### Finding the thickness of a film with (11-20) faces that gives MgCdSeS (P3m1) a chosen minimum direct gap

We want the thickness of a film with (11-20) faces at which MgCdSeS (P3m1) has a minimum direct gap of 2.51 eV, give or take 0.04 eV, and find it with r2SCAN in the unnamed code. The runs are restricted to 4.2, 8.3, 12.5 and 16.7 Å. No other settings can be used.

At 4.2 Å, the first value obtained is 3.26 eV. The first run used the setting at one end of the range, and its value came out too high. That leaves only the settings on one side, so 8.3 Å is tried next. It gives 2.82 eV.

The last step went the right way but not far enough, so the next run is at 12.5 Å, further on. It gives 2.64 eV. The direction was right but the step too short. A run further on, at 16.7 Å, gives 2.53 eV. This meets the target of 2.51 eV within the tolerance, so no further runs are needed.

Here is the full list of runs from this section, in the order they were run.

```
thickness (Å)  minimum direct gap (eV)
4.2                               3.26
8.3                               2.82
12.5                              2.64
16.7                              2.53
```